This search covers 16 crystals of space group P-4m2 that contain carbon and looks for an elastic constant C33 of 299.7 GPa within 10.0 GPa, using PET-OMat-S as implemented in UPET for one candidate after another.

For each candidate, the mean nearest-neighbour distance is known from earlier calculations and is given in the following table.

| candidate | mean nearest-neighbour distance (Å) |
|---|---|
| Mg2Co3Ni3C2 | 2.05 |
| Sc2Fe3Ru3C2 | 2.13 |
| NbSiC2 | 1.97 |
| Cd2Co3Ni3C2 | 2.08 |
| Sc2Co3Ru3C2 | 2.12 |
| Pb3C | 2.58 |
| HfSiC2 | 2.00 |
| Si7C | 2.23 |
| In2Co3Ni3C2 | 2.08 |
| GeSn2C | 2.38 |
| Y3V3Tl2C2 | 2.40 |
| MoSiC2 | 1.94 |
| Sc2Pd3Ru3C2 | 2.23 |
| Si14GeC | 2.23 |
| PbC3 | 1.87 |
| TiSi3C4 | 1.92 |

A useful guide for crystals of space group P-4m2 that contain carbon: in earlier results, a larger mean nearest-neighbour distance mostly came with a lower elastic constant C33. We choose candidates with this in mind.

We start with Si14GeC, which gives 154.1 GPa.

The result is below the target. We move to a smaller mean nearest-neighbour distance and pick TiSi3C4 (1.92 Å), which gives 330.8 GPa.

Drawing a straight line through the last two points, we expect the target near a mean nearest-neighbour distance of 1.97 Å. So we take NbSiC2 (1.97 Å) and get 301.2 GPa.

This is within the tolerance, so the search ends with this crystal after three runs.